The runs below search 11 cadmium-doped crystals for one whose change in volume per atom is 0.8 %, allowing 0.2 % either way. Each run covers one candidate and uses PBE in the unnamed plane-wave code. Previous calculations provide the distance to the site's neighbours of each candidate. They are summarised in the table below.

```
candidate,crystal structure,defect,mean distance to neighbours (Å)
CrFeO3,R-3,"Cd-doped, cell of 40 atoms",2.134
Ba2TaAlO6,P4/mmm,"Cd-doped, cell of 40 atoms",2.320
ZnSb2O4,P4_2/mbc,"Cd-doped, cell of 28 atoms",2.298
Sc6In2CN,Fm-3m,"Cd-doped, cell of 40 atoms",3.177
ZnTe,zinc blende,"Cd-doped, cell of 32 atoms",2.826
AlInP2,R3m,"Cd-doped, cell of 52 atoms",2.538
MgIn3,I4/mmm,"Cd-doped, cell of 36 atoms",3.266
AlAs,zinc blende,"Cd-doped, cell of 54 atoms",2.619
Sn4As3,R-3m,"Cd-doped, cell of 28 atoms",2.824
Ga2MoO6,P4_2/mnm,"Cd-doped, cell of 36 atoms",2.242
GaInHgTe4,I-4,"Cd-doped, cell of 35 atoms",2.855
```

Among cadmium-doped crystals, earlier results suggest that the change in volume per atom mostly falls as the distance to the site's neighbours rises. The search uses this to choose the next candidate. For the first candidate, Cd-doped Ba2TaAlO6, the calculation gives 7.4 %. The last result is too high, so a crystal with a larger distance to the site's neighbours is next: Cd-doped MgIn3, whose distance to the site's neighbours is 3.266 Å. It gives −0.3 %. A linear estimate from the last two results places the target near a distance to the site's neighbours of 3.131 Å. The closest remaining candidate is Cd-doped Sc6In2CN, at 3.177 Å. It gives 0.0 %. By a linear estimate from the last two results, the target corresponds to a distance to the site's neighbours near 2.940 Å. The closest remaining candidate is Cd-doped GaInHgTe4 (2.855 Å), which yields −0.7 %. The result for Cd-doped GaInHgTe4 moved away from the target, against the rule of thumb. So the distance to the site's neighbours is not all that counts, and the search continues. To bring the result up, the search picks a crystal with a smaller distance to the site's neighbours: Cd-doped AlAs (2.619 Å). It gives 0.8 %. The search stops here, since this crystal is the one that was looked for.